The mean nearest-neighbour distance of AlBN2 (P3m1) should come to 1.6511 Å, within 0.0010 Å. The question is which biaxial strain in the (0001) plane achieves this, and PBEsol calculations in Quantum ESPRESSO 7.5 settle it. The calculations could be run only at -4.5, -3, -1.5 and 0 %.

The first run, at -4.5 %, gives 1.6355 Å.

A known effect guides the next step: stretching a crystal usually moves its atoms apart. The value so far is too low. So the search moves to -1.5 %. That run gives 1.6505 Å. This meets the target closely enough, and the search ends.